Exercise: at which thickness of a film with (110) faces does the mean nearest-neighbour distance of HfCoSi (half-Heusler) reach 2.352 Å, within 0.005 Å? We answer this with PBEsol calculations in VASP. Consider only 4, 6.1, 8.1 and 10.1 Å, since runs at any other setting are not possible here.

The run at 4 Å returns 2.278 Å. At the outermost setting the value is too low. The remaining candidates all lie on one side, and the next is 8.1 Å. This run gives 2.351 Å. The result is within the tolerance of the target value, so no further run is needed. The search took two runs.